Matching a set shear modulus across crystals of space group Pm-3m that contain chlorine

The search covers 11 crystals of space group Pm-3m that contain chlorine. Its aim is a shear modulus of 16.25 GPa, within 0.60 GPa. Each step is one calculation with PET-OMAD-S in UPET 0.3.1. The following table shows the formation energy for each candidate. The values come from earlier calculations.

| candidate | formation energy (eV/atom) |
|---|---|
| Cs3KCl4 | −1.9808 |
| Li4H3Cl | −0.6718 |
| K3AgCl4 | −1.5322 |
| CsK3Cl4 | −1.9597 |
| Ba3SrCl8 | −2.5918 |
| BaSr3Cl8 | −2.5633 |
| Rb3AgCl4 | −1.4744 |
| RbK3Cl4 | −1.9767 |
| Na4H3Cl | −0.5518 |
| Li4I3Cl | −1.4215 |
| Li4HCl3 | −1.4420 |

The choice of candidate follows a rule for crystals of space group Pm-3m that contain chlorine. In earlier results, a higher formation energy mostly came with a higher shear modulus.

1. For Rb3AgCl4, the first candidate, the shear modulus is 9.53 GPa.
2. The target is higher. Hence Li4H3Cl is tried, whose formation energy is higher at −0.6718 eV/atom. Its value is 28.81 GPa.
3. If the last two results are joined by a straight line, the target corresponds to a formation energy of roughly −1.1947 eV/atom. Among those not yet calculated, Li4I3Cl (−1.4215 eV/atom) is nearest, and the result is 15.73 GPa.

This result meets the target of 16.25 GPa. The search ends with this crystal.